# Which of the crystals that contain nitrogen reaches the wanted transverse speed of sound

Among 14 crystals that contain nitrogen, which has a transverse speed of sound of 3.9 km/s, within 0.1 km/s? To find out, we calculated the transverse speed of sound of one candidate at a time with WC in SIESTA 5.4.2.

For all candidates, the mean atomic mass is already known. The values are given in the following table.

\begin{tabular}{lrr}
\hline
candidate & structure & mean atomic mass (u) \\
\hline
MgGeN2 & R-3m & 31.2 \\
ScN & rock salt & 29.5 \\
MgPbN2 & R-3m & 64.9 \\
HfN & rock salt & 96.2 \\
MgSnN2 & R-3m & 42.8 \\
GaInN2 & P-4m2 & 53.1 \\
Ca6Sb2AsN & Fm-3m & 57.3 \\
VN & rock salt & 32.5 \\
ZrHfN2 & P4/mmm & 74.4 \\
MgZrN2 & R-3m & 35.9 \\
Zr2N2O & I4/mmm & 45.3 \\
TiN & rock salt & 30.9 \\
InN & zinc blende & 64.4 \\
SrLi4N2 & I4\_1/amd & 20.5 \\
\hline
\end{tabular}

Earlier results for crystals that contain nitrogen show that those with a higher mean atomic mass mostly have a lower transverse speed of sound. We use this to guide the choice of candidates.

The search begins with HfN. Its transverse speed of sound is 3.4 km/s.

This is below the target, so we turned to ZrHfN2, whose mean atomic mass of 74.4 u is lower. Its result is 4.0 km/s.

The search is complete: this is the crystal being looked for.